The question was at which biaxial strain in the (001) plane the volume per atom of TiO2 (P4_2/mnm) would come to 9.857 Å³, with a tolerance of 0.020 Å³. Calculations with Buckingham in LAMMPS 22 Jul 2025 were used to answer it. Runs were limited to -3, -2, -1 and 0 %, and the answer was sought among these settings only.

We started at -1 %, which gave 9.989 Å³. Because stretching a crystal usually gives it more volume, a value that was too high pointed towards -2 %. The run at -2 % gave 9.858 Å³. That met the target: at -2 %, the result was 9.858 Å³, after two runs in total.